Using HSE06 in the unnamed plane-wave code, I searched for the biaxial strain in the (001) plane at which the minimum direct gap of BiVO4 (P4/nbm) equals 2.31 eV, within a tolerance of 0.01 eV. For the structures themselves, I relied on an earlier relaxation with PBEsol. As it stands, we can compute results at -2, -1, 0, +1 and +2 % and at no other settings.

At 0 %, the first calculation gave 2.35 eV. Since the value was too high and the direction was not yet known, I made a second run at +2 %, obtaining 2.45 eV.

Drawing a straight line through the last two results, one arrives at about −0.8 %. The closest setting available is −1 %, and it gave 2.31 eV. With this result the target is met within the tolerance, after three runs.

Below is a table of all the runs mentioned, kept in their original order.

\begin{tabular}{lr}
\hline
strain (\%) & minimum direct gap (eV) \\
\hline
0 & 2.35 \\
2 & 2.45 \\
-1 & 2.31 \\
\hline
\end{tabular}